For Ga2In3As4P (Imm2), we look for the shear strain between [001] and [010] that brings the mean nearest-neighbour distance to 2.499 Å, within 0.001 Å. Each setting is calculated with PET-MAD-S 1.6+D3(BJ), using UPET 0.3.1. The calculations are limited to 0, +2.25, +4.5 and +6.75 %, and no other settings are possible.

Starting at 0 %, the value comes out as 2.521 Å. Next run: +2.25 %, which gives 2.514 Å. It was chosen because the first run used a setting at one end of the range and gave too high a value, so all remaining candidates lie on one side. From the last two results, a straight line meets the target at roughly +7.1 %. The run at +6.75 %, the closest available, gives 2.499 Å. Since this lies within the tolerance, the setting is accepted and the search ends.